At which biaxial strain in the (010) plane does the effective hole mass of WMo3Se8 (Pmm2) reach 0.881 mₑ, within 0.009 mₑ? This is answered by calculations with optB88-vdW in CP2K. Runs can be carried out at -1.5, -0.75, 0, +0.75 and +1.5 %, and at no other setting.

A first calculation at 0 % gives 0.968 mₑ. The result exceeds the target, but from one run alone the direction of change is unknown. A second run at -1.5 % gives 1.072 mₑ.

A linear estimate gives about +1.25 %. The next run uses the nearest available setting, +1.5 %, and yields 0.887 mₑ. Since this value is within the tolerance, no further run is needed. In total, the search took three runs.

In order of execution, the runs described above are as follows.

```
strain (%)  hole mass (mₑ)
0                    0.968
-1.5                 1.072
1.5                  0.887
```